At what pressure does the density of Cu2PbPN (P4/mmm) reach 8.05 g/cm³, within 0.03 g/cm³? Calculations with PBE in VASP 6.6.1 answer this. The settings that can be computed are 0, 2, 4 and 6 GPa.

The first calculation is done at 0 GPa. It gives 7.68 g/cm³. The last result was too low. The choice of the next setting follows from the fact that pressure raises the density. That setting is 2 GPa. It yields 7.88 g/cm³. A linear estimate from the last two runs puts the target near 3.7 GPa. The run is made at 4 GPa, the closest available setting. The result is 8.06 g/cm³. The result meets the target within the tolerance. No further runs are needed.